The task is to find the thickness of a hydrogen-capped film with (0001) faces that brings the ionisation energy of Sn (P6_3/mmc) to 4.61 eV, within 0.03 eV, with r2SCAN calculations in VASP 6.6.1. No settings other than 3.8, 7.6, 11.4 and 15.1 Å were accessible to the calculations.

The search starts at 15.1 Å, which gives 4.52 eV. The first run, at the extreme end of the available settings, gives a value below the target, so only the settings on one side remain. The next is 7.6 Å, which gives 4.73 eV. The results at 7.6 Å and 15.1 Å bracket the target. A run at 11.4 Å, between the two, gives 4.59 eV. The result meets the target of 4.61 eV within the tolerance, so the search stops here.